### Finding the biaxial strain in the (001) plane that gives ZrGeO4 (I4_1/a) a desired minimum direct gap

We ask at which biaxial strain in the (001) plane the minimum direct gap of ZrGeO4 (I4_1/a) reaches 5.934 eV, within 0.040 eV, and answer this with DD-r2SCANH calculations in VASP. Before the calculations reported here, each structure was relaxed with r2SCAN. Runs are available at 0, +1.5, +3 and +4.5 % and at no other settings.

The first run, at 0 %, gives 6.842 eV.

Because the first run was already at a limit of the range and came out too high, the remaining choices all fall on one side. +3 % was next in line and produced 6.249 eV.

A straight line through the last two runs reaches the target at about +4.6 %. The nearest available setting is +4.5 %, which gives 5.956 eV.

This is close enough to 5.934 eV to satisfy the tolerance, and the search stops at this point.